Finding the biaxial strain in the (110) plane that gives ZrC (rock salt) a target volume per atom

We search for the biaxial strain in the (110) plane that brings the volume per atom of ZrC (rock salt) to 13.56 Å³ within 0.02 Å³, using r2SCAN in VASP. Runs are available at 0, +0.8, +1.6 and +2.4 % and at no other setting.

The first run, at 0 %, gives 13.09 Å³. With the value too low, the study turns to the side that the physics favours, because stretching a crystal usually gives it more volume. It runs +1.6 % and obtains 13.41 Å³. The last two runs define a straight line that hits the target at about +2.35 %. We calculate at the nearest available setting, +2.4 %, which gives 13.57 Å³. This is within the tolerance, so the search ends.